**Reaching a target lattice parameter a in Ga3Sb2As (I-4m2) by varying the share of Ga replaced by Al**

We want the share of Ga replaced by Al at which Ga3Sb2As (I-4m2) has a lattice parameter a of 4.183 Å. A deviation of up to 0.002 Å is acceptable. The calculations use LDA in VASP. Only the settings 0, 16.7, 50 and 83.3 % are open to us.

The starting point is 83.3 %. There the value is 4.215 Å. The first run used an extreme setting. Its value is too high. Only settings on one side remain. The next run uses 16.7 %. It gives 4.189 Å.

Draw a straight line through the last two results. It meets the target near 1 %. We run the nearest setting, 0 %, and get 4.182 Å. That result is close enough to the target of 4.183 Å. The search stops here.